# Finding the strain along [111] under uniaxial stress that gives ZnTe (zinc blende) the density I want

Which strain along [111] under uniaxial stress brings the density of ZnTe (zinc blende) to 5.379 g/cm³, within 0.005 g/cm³, can be answered with PBE calculations in GPAW, and that is what was done here. Only 0, +1, +2 and +3 % are available as settings for the runs.

The first run, at 0 %, gives 5.476 g/cm³. Because stretching a crystal usually lowers its density, a result that is too high points toward +1 %. Running that setting gives 5.445 g/cm³. Drawing a straight line through the two most recent points puts the target near +3.1 %, so the next run is at +3 %, the closest setting available, and it yields 5.382 g/cm³. That is within the tolerance of the target, so the search stops here.